# A search over the biaxial strain in the (010) plane for a target density of SnS (Pnma)

For SnS (Pnma), I determine with PBEsol calculations in VASP 6.6.1 the biaxial strain in the (010) plane at which the density comes to 5.446 g/cm³ within 0.009 g/cm³. For this question I was limited to -2.4, -1.6, -0.8 and 0 %.

A first calculation at 0 % results in 5.332 g/cm³. At this point my result was too low. It is known that stretching a crystal usually lowers its density, so the next setting I chose was -0.8 %, and it yielded 5.390 g/cm³. A linear estimate from the last two points gives about -1.57 %. I therefore run at -1.6 %, the nearest available setting, and get 5.449 g/cm³. The result agrees with 5.446 g/cm³ within the tolerance, which concluded the search. In total I made three runs.